Calculations with AM05 in VASP are run on one candidate at a time to find which of 11 crystals that contain indium has a band gap of 0.57 eV, within 0.07 eV. The calculations start from crystal structures that had previously been relaxed with PBE. Each candidate's mean atomic mass was already known, and these values are collected below.

```
candidate,structure,mean atomic mass (u)
Al2Ga2InAs5,Cm,68.28
GaIn3Sb2As2,Cm,100.94
LuInO3,Pnma,67.56
LaGaIn2O6,R3,53.43
Sc3In2N5,R-3m,43.45
AlInCo2Cu2,P-6m2,64.46
YSc6InN8,C2/m,36.59
AlIn5N6,P31m,57.09
GaInCo2Cu2,P-6m2,71.58
YScInN3,I4mm,48.45
Sc2In,P6_3/mmc,68.24
```

Among crystals that contain indium, earlier results indicate that a higher mean atomic mass mostly goes with a smaller band gap, so the search was steered by the mean atomic mass of each candidate. Calculating GaInCo2Cu2 first yields a band gap of 0.00 eV. The result is too low. A crystal with a lower mean atomic mass is chosen next, namely AlIn5N6, with 57.09 u, and the calculation gives 0.21 eV. Being below the target, this calls for a lower mean atomic mass. The next candidate is therefore YScInN3, whose mean atomic mass of 48.45 u leads to 0.61 eV. At 0.61 eV, the result for YScInN3 is close enough to 0.57 eV, and the search stops after three runs.